Adjusting strain along [010] under uniaxial stress to reach a set minimum direct gap for Ta2O5 (Cmmm)

PBEsol calculations in GPAW 26.7.0 are used to find at which strain along [010] under uniaxial stress the minimum direct gap of Ta2O5 (Cmmm) equals 2.754 eV, within 0.006 eV. Calculations can be carried out only at the following settings: -1.5, -0.75, 0, +0.75 and +1.5 %.

Starting at 0 %, the result is 2.727 eV.

The result lies below the target, but one run cannot tell which way to move. At −0.75 %, the second run gives 2.696 eV.

Next, a linear estimate through the last two runs gives about +0.65 %, so the run is made at +0.75 %, the nearest available. It gives 2.757 eV.

The search is complete, since this value is within the tolerance.